### A crystal of required shear modulus, sought among crystals that contain iron

The 9 crystals that contain iron considered here are calculated one at a time with EAM in LAMMPS 22 Jul 2025, until one gives a shear modulus of 67.91 GPa within 1.00 GPa.

For each candidate, the mean nearest-neighbour distance has already been calculated. The values are as follows.

| candidate | mean nearest-neighbour distance (Å) |
|---|---|
| FeCo2Ni (Pmm2) | 2.5008 |
| FeCo3Ni3Pd5 (P31m) | 2.6021 |
| Fe3Cu5 (P4mm) | 2.5411 |
| FeAu3 (C2/m) | 2.7522 |
| Fe8Co4Ni3Pd (Pmm2) | 2.5072 |
| FeCo2Ni4 (R-3m) | 2.4954 |
| Fe2Ni5 (R-3m) | 2.4540 |
| FeNi2Pt (Cmmm) | 2.5206 |
| Fe2Co3Ag3 (P4mm) | 2.5492 |

Within crystals that contain iron, earlier work shows that a lower shear modulus is mostly found together with a larger mean nearest-neighbour distance, and candidates are chosen accordingly.

The first candidate is Fe8Co4Ni3Pd, with a shear modulus of 43.43 GPa. The value lies below the target, so Fe2Ni5, whose mean nearest-neighbour distance of 2.4540 Å is smaller, is calculated next, giving 76.60 GPa. The straight line through the two most recent results meets the target at a mean nearest-neighbour distance of about 2.4679 Å. Nearest of the rest is FeCo2Ni4, at 2.4954 Å, with a result of 68.29 GPa. As the value meets the target of 67.91 GPa within the tolerance, the search ends with this crystal.